Screening crystals of space group R3m for a target volume per atom

Task: find which of 11 crystals of space group R3m has a volume per atom of 24.43 Å³, within 0.70 Å³. Volume per atom calculated one candidate at a time with LDA in VASP 6.6.1.

Table of candidates with mean atomic mass, known in advance:

| candidate | mean atomic mass (u) |
|---|---|
| PdSnSb2 | 117.2 |
| AlIn3Sb3P | 96.0 |
| Si3Sn2Pb2C3 | 77.2 |
| MgHgTe2 | 120.0 |
| CaPt3PbO8 | 73.9 |
| Cd2AsBr | 94.9 |
| AlSbAsP | 63.7 |
| Cu3AsSe3S | 66.8 |
| TiMoCN | 42.5 |
| AlBP2 | 24.9 |
| SbAs | 98.3 |

Previous results for crystals of space group R3m: higher mean atomic mass, mostly larger volume per atom. Used to order the candidates. Start with TiMoCN: 9.64 Å³. Below target, so higher mean atomic mass next: SbAs, mean atomic mass 98.3 u, gives 24.64 Å³. That meets the target of 24.43 Å³, so this crystal is the one looked for. Stopped after two runs.